For 10 crystals that contain silicon, the question is which one reaches a maximum zone-centre phonon frequency without LO shift of 815 cm⁻¹ within 20 cm⁻¹. One candidate after another is calculated with PET-MAD-S 1.6, using UPET 0.3.1.

Values of the volume per atom, taken from earlier calculations, are shown for every candidate in the table.

```
candidate   structure  volume per atom (Å³)
Na2PtSi2        P-3m1                  28.8
TaMoSiC           R3m                  13.3
BaSrSi4          P2/m                  24.5
Si5Ge2C3          R3m                  13.9
TiTaSi2Ge2         C2                  15.0
Na3SiH7        P4/mbm                  10.4
Sr2Ca2SiGe     Pmn2_1                  30.3
HfTiIr2Si4         Pm                  14.9
TaSiB2           R-3m                  11.0
Zr2HfTiSi8         Cm                  16.0
```

Guided by earlier results for crystals that contain silicon, in which a larger volume per atom mostly came with a lower maximum zone-centre phonon frequency without LO shift, the search picks its candidates accordingly.

As a starting point, Zr2HfTiSi8 is calculated, giving a maximum zone-centre phonon frequency without LO shift of 451 cm⁻¹. Since the result falls short of the target, the next candidate is Na3SiH7, with a smaller volume per atom of 10.4 Å³. Its result is 1910 cm⁻¹. A linear estimate puts the target at a volume per atom of about 14.6 Å³. Of the remaining crystals, HfTiIr2Si4 is nearest, at 14.9 Å³, and it yields 477 cm⁻¹. Joining the last two results by a straight line gives a volume per atom of roughly 13.8 Å³ for the target. With a volume per atom of 13.9 Å³, Si5Ge2C3 is the closest of those left, and its result is 814 cm⁻¹. In total four runs were needed to find the crystal that was looked for.